For TiSnPb2O6 (P4mm), the aim was to find the pressure at which the minimum direct gap reaches 1.841 eV, to within 0.010 eV. The calculations were made with PBEsol in VASP 6.6.1. As it stands, we can compute results at 0, 3, 6 and 12 GPa and at no other settings.

The starting point was 0 GPa, where the result was 2.063 eV.

With the extreme setting of the first run giving too high a result, every remaining candidate lay on a single side of it. Of these, 3 GPa was tried next, and the calculation returned 1.974 eV.

A linear estimate based on the last two runs gives about 7.5 GPa, so I took the nearest available setting, 6 GPa. It gave 1.916 eV.

A linear estimate from the last two runs places the target at about 9.9 GPa. I ran the nearest available setting, 12 GPa, and obtained 1.836 eV.

As this is within the tolerance, no further runs were needed. The search took four runs in total.

All runs referred to so far appear in the table below, in the sequence in which they were performed.

```
pressure (GPa)  minimum direct gap (eV)
0                                 2.063
3                                 1.974
6                                 1.916
12                                1.836
```